Goal: among 12 crystals that contain sulfur, find one with a Debye temperature of 812.6 K within 10.0 K. Each candidate is calculated in turn with HSE06 using VASP.

Known values of mean atomic mass for the candidates are as follows.

```json
[
  {"candidate": "ZnS (wurtzite)", "mean atomic mass (u)": 49},
  {"candidate": "ScInS2 (R-3m)", "mean atomic mass (u)": 56},
  {"candidate": "MgCdS2 (P-4m2)", "mean atomic mass (u)": 50},
  {"candidate": "AlCdPS (R3m)", "mean atomic mass (u)": 51},
  {"candidate": "Al2GaAg3S6 (P31m)", "mean atomic mass (u)": 53},
  {"candidate": "InCdPS (R3m)", "mean atomic mass (u)": 73},
  {"candidate": "Cd4TeSeS2 (I-4)", "mean atomic mass (u)": 90},
  {"candidate": "Al4CSN2 (I-42m)", "mean atomic mass (u)": 23},
  {"candidate": "AlAgS2 (P3m1)", "mean atomic mass (u)": 50},
  {"candidate": "GaBiSO6 (P312)", "mean atomic mass (u)": 45},
  {"candidate": "AgGaS2 (P3m1)", "mean atomic mass (u)": 60},
  {"candidate": "Cd2SeS (P3m1)", "mean atomic mass (u)": 84}
]
```

For crystals that contain sulfur, a higher mean atomic mass has mostly gone with a lower Debye temperature in earlier results. The choice is guided by that.

First up: AgGaS2, with a Debye temperature of 238.0 K.

With the value too low, Al4CSN2 is tried next for its lower mean atomic mass of 23 u. Result: 816.8 K.

The search ends here, after two runs: this crystal meets the target, 812.6 K.